**Finding the pressure that gives Li2P3 (C2/m) the band gap I want**

The aim is to locate the pressure for which the band gap of Li2P3 (C2/m) comes to 0.80 eV within 0.01 eV, using PBE+D3(BJ) in GPAW. Keep in mind that the available settings are limited to 0, 1.5, 3, 4.5 and 6 GPa.

A first calculation at 0 GPa comes out at 0.83 eV. The first run used the setting at the very end of the range, and its result was too high, so the search continued with the settings on the only side left, beginning with 3 GPa. It gave 0.76 eV. A straight line through the last two runs reaches the target at about 1.3 GPa. The nearest available setting is 1.5 GPa, which gives 0.80 eV. That is within the tolerance of the target, so the search stops here.

For reference, here are all the runs described above, in the order I made them:

| pressure (GPa) | band gap (eV) |
|---|---|
| 0 | 0.83 |
| 3 | 0.76 |
| 1.5 | 0.80 |